At which pressure does the mean nearest-neighbour distance of Ni2SeS (P-6m2) come to 2.4009 Å, within a tolerance of 0.0020 Å? This is established through calculations with PET-MAD-S 1.6 using UPET. Results can be obtained at 0, 1.5, 3 and 4.5 GPa, and at no other settings.

The starting point is 0 GPa, which gives 2.4050 Å.

The result so far is too high. The relation that pressure usually brings the atoms closer together determines the side on which the search continues, and the calculation at 1.5 GPa yields 2.3957 Å. Although the results for the adjacent settings 0 GPa and 1.5 GPa enclose the target of 2.4009 Å, both lie outside the tolerance. Of the two, 0 GPa gives the closer value, 2.4050 Å. On a linear interpolation the target would be reached at about 0.7 GPa.